Which of 11 films with (11-20) faces has a surface energy of 0.960 J/m², within 0.070 J/m²? The surface energy is calculated with PET-OMAD-S in UPET for one candidate at a time.

The mean nearest-neighbour distance of each candidate is known from earlier calculations:

| candidate | crystal structure | film | mean nearest-neighbour distance (Å) |
|---|---|---|---|
| AuGe2SbTe5(11-20) | P3m1 | 8.5 Å | 2.746 |
| CuAuSnBi(11-20) | P3m1 | 8.7 Å | 2.654 |
| CdPbSeS(11-20) | R3m | 6.2 Å | 2.598 |
| NaBeAs(11-20) | P6_3/mmc | 9.6 Å | 2.387 |
| Ti4C3N(11-20) | R-3m | 4.5 Å | 2.076 |
| Ga2AsP(11-20) | P3m1 | 9.8 Å | 2.367 |
| YScAlN3(11-20) | P3m1 | 6.4 Å | 2.006 |
| BaCuP(11-20) | P6_3/mmc | 4.2 Å | 2.482 |
| AlCu(11-20) | WC type | 13.8 Å | 2.494 |
| CsCd4As3(11-20) | R-3m | 9.0 Å | 2.765 |
| AuPd2Te6(11-20) | P-31m | 14.2 Å | 2.671 |

Earlier results for films with (11-20) faces show that those with a larger mean nearest-neighbour distance mostly have a lower surface energy. This guides the choice of candidates.

The first candidate is CdPbSeS(11-20), with a surface energy of 0.363 J/m². Below target. BaCuP(11-20), whose mean nearest-neighbour distance is smaller at 2.482 Å, gives 0.692 J/m². By a linear estimate from the last two results, the target lies at about 2.388 Å in mean nearest-neighbour distance. Next is NaBeAs(11-20) (2.387 Å): 0.912 J/m². This crystal matches the target of 0.960 J/m². The search ends after three runs.